Screening crystals of space group Imm2 for a target effective hole mass

We look for a crystal among 10 crystals of space group Imm2 whose effective hole mass is 0.574 mₑ, to within 0.020 mₑ. Each candidate is calculated in turn with PBE, using Quantum ESPRESSO 7.5. The table below gives the minimum direct gap of the candidates, as obtained in earlier calculations.

| candidate | minimum direct gap (eV) |
|---|---|
| ZnCd4S5 | 1.11 |
| AlGa2AsP2 | 1.49 |
| Sc3AlGaN5 | 1.11 |
| Al4GaAs2P3 | 1.47 |
| Zn3TeSeS | 0.98 |
| AlGaInN3 | 1.13 |
| ScTa2AlO8 | 2.83 |
| ZnCd4Te5 | 0.61 |
| Al3As2P | 1.62 |
| ZnCd4Se5 | 0.52 |

Since earlier results for crystals of space group Imm2 show that a larger minimum direct gap mostly goes with a larger effective hole mass, the minimum direct gap serves as a guide in this search.

The search begins with ScTa2AlO8. Its calculated effective hole mass is 2.124 mₑ. That is above the target, so we choose AlGaInN3, whose minimum direct gap of 1.13 eV is smaller. It gives 0.567 mₑ. This is the crystal that was looked for, so the search ends here.